### Locating the pressure that yields a desired density for TaNb2GeO8 (Pmm2)

For TaNb2GeO8 (Pmm2), we vary the pressure until the density matches 7.479 g/cm³ to within 0.020 g/cm³, calculated with PBEsol in VASP 6.6.1. No setting other than 0, 2, 4 and 8 GPa can be sampled.

A first calculation at 2 GPa returns 7.585 g/cm³.
0 GPa is chosen next because the value is too high and pressure raises the density. This run gives 7.475 g/cm³.
This lies within the tolerance, and the search ends after two runs.